Screening films with (001) faces for a target density of states near the Fermi level

Aim: find which of 10 films with (001) faces has a density of states near the Fermi level of 1.84 states/eV per atom, within 0.04 states/eV per atom. The density of states near the Fermi level is calculated with PBE in VASP, one candidate at a time.

The mean nearest-neighbour distance of every candidate is known from earlier calculations:

| candidate | crystal structure | film | mean nearest-neighbour distance (Å) |
|---|---|---|---|
| Cu2Sb(001) | – | 12 Å, Sb at the surface | 2.6153 |
| TaC(001) | rock salt | 4.5 Å | 2.1582 |
| Hf2Cu(001) | I4/mmm | 11.2 Å | 2.8018 |
| Nb2Mo3(001) | – | 8 Å, Nb at the surface | 2.7155 |
| Fe2Ni2Pt(001) | – | 13 Å, Pt at the surface | 2.5007 |
| LaC2(001) | I4/mmm | 13.1 Å | 1.7176 |
| WO2(001) | P4_2/mnm | 5.4 Å | 1.9184 |
| Fe2N(001) | Pbcn | 7.1 Å | 1.8732 |
| Co3Ir2(001) | Immm | 12.9 Å | 2.4690 |
| TiVSi4(001) | P2/c | 8.1 Å | 2.4654 |

Earlier results for films with (001) faces show a trend. Those with a larger mean nearest-neighbour distance mostly have a higher density of states near the Fermi level. This guides the choice of candidates. The search starts with Nb2Mo3(001). Result: 1.11 states/eV per atom. Below the target. Next candidate: Hf2Cu(001), with a larger mean nearest-neighbour distance of 2.8018 Å. Result: 1.81 states/eV per atom. The run for Hf2Cu(001) gives 1.81 states/eV per atom. The target is met. Total: two runs.